Which of these 15 films that contain indium has an ionisation energy of 5.40 eV, within 0.06 eV? We calculate the ionisation energy one candidate at a time, using LDA in the unnamed code. The table lists the band gap for each candidate, from earlier calculations.

| candidate | crystal structure | film | band gap (eV) |
|---|---|---|---|
| In3AsP2(11-20) | P3m1 | 4.2 Å | 1.6 |
| InP(10-10) | wurtzite | 14.2 Å | 0.9 |
| Ga2In3As2P3(010) | Imm2 | 4.0 Å | 1.2 |
| InGaZnO4(11-20) | R3m | 4.9 Å | 1.1 |
| AlInP2(11-20) | R3m | 6.0 Å | 0.5 |
| Al2InBSb4(11-20) | R3m | 8.4 Å | 0.6 |
| In4As3N(11-20) | R3m | 10.2 Å | 0.3 |
| In2S3(11-20) | R-3 | 12.9 Å | 1.0 |
| In2SiS(11-20) | R3m | 4.3 Å | 1.3 |
| YSc2In2N5(010) | Imm2 | 4.6 Å | 1.1 |
| In3Sb2P(110) | – | 14 Å, P at the surface | 0.3 |
| InSb(110) | zinc blende | 9.1 Å | 0.7 |
| InCuPI(11-20) | R3m | 14.5 Å | 0.8 |
| Al2GaInN4(100) | I-4 | 9.0 Å | 0.4 |
| ScInCdO4(11-20) | R3m | 3.4 Å | 2.0 |

The choice follows a trend seen in earlier results. For films that contain indium, those with a larger band gap mostly have a higher ionisation energy.

1. YSc2In2N5(010) is calculated first and gives 4.22 eV.
2. Too low. Next is a crystal with a larger band gap: ScInCdO4(11-20), at 2.0 eV. It gives 6.32 eV.
3. By a straight line through the last two results, the target lies near 1.6 eV in band gap. In3AsP2(11-20) is closest at 1.6 eV. It gives 5.43 eV.

This crystal fits the target 5.40 eV. The search ends here, after three runs.